Strain along [11-20] under uniaxial stress at which CoCu2AuSn4 (P3m1) attains the wanted volume per atom

At which strain along [11-20] under uniaxial stress does the volume per atom of CoCu2AuSn4 (P3m1) come to 18.61 Å³, within 0.01 Å³? This is answered by PBEsol calculations carried out in SIESTA. Only -3, -2, -1 and 0 % are supported as settings for new runs.

The first run, at 0 %, gives 18.70 Å³.

It is known that stretching a crystal usually gives it more volume. With the current value too high, -2 % was therefore chosen next, and 18.61 Å³ was obtained. This is within the tolerance, and the search ends.